We look for a crystal with an ionisation energy of 7.95 eV, allowing 0.10 eV. There are 12 candidates, all films with (100) faces. The calculations use LDA in GPAW, one candidate at a time. Before these calculations, the structures were relaxed with PBE. Each candidate has a known band gap from earlier calculations. See the table.

```
candidate       crystal structure                   film  band gap (eV)
HfSnO4(100)                  Cmmm                 10.3 Å           0.95
Ga2SbP(100)                Pmn2_1                  8.3 Å           1.24
Al2SbAs(100)                P-4m2                 19.1 Å           0.60
Ga2O3(100)                   C2/m                 18.2 Å           1.88
Cd3Te2S(100)                I-4m2                  6.8 Å           1.10
LiP5(100)                  Pna2_1                  5.2 Å           0.61
SnO2(100)                       –  7 Å, O at the surface           1.48
Si(100)                      C2/m       10.4 Å, H-capped           1.08
Al3Ga2As5(100)               Imm2                  6.1 Å           0.32
HfO2(100)                P4_2/nmc                  9.0 Å           3.07
CdPbTe2(100)               Pmn2_1                  9.1 Å           0.77
SiGeO4(100)               P-42_1m                  4.4 Å           3.71
```

Earlier results for films with (100) faces show that a larger band gap mostly goes with a higher ionisation energy. We use this to choose.

1. We begin with Al2SbAs(100) and get 5.09 eV.
2. The result is below the target. We pick a crystal with a larger band gap. This is HfO2(100), at 3.07 eV. It gives 5.41 eV.
3. Too low. Next is SiGeO4(100), whose band gap is larger (3.71 eV). The result is 7.99 eV.

The result meets 7.95 eV. This is the crystal we sought, found after three runs.